## Search for the biaxial strain in the (110) plane that sets the band gap of ScBiTeO2 (I4mm)

For ScBiTeO2 (I4mm), the biaxial strain in the (110) plane is sought at which the band gap equals 0.656 eV to within 0.010 eV. Each run uses PBEsol in VASP 6.6.1. Calculations are available only at -3, -2, -1 and 0 %.

The search begins at -2 %, with a result of 0.740 eV. The result is too high. With only one point the direction is unknown, so the next run is at -3 %, giving 0.803 eV. From a linear estimate through the last two points, the target lies at about -0.7 %. The run at the nearest available setting, -1 %, gives 0.688 eV. Drawing a straight line through the last two results gives about -0.4 % for the target. We use 0 %, the nearest available setting, and obtain 0.628 eV. Between the adjacent settings -1 % and 0 % the result crosses 0.656 eV, but neither run is within the tolerance. Of the two, 0 % comes closest with 0.628 eV. Interpolating linearly, the target would be reached near -0.5 %.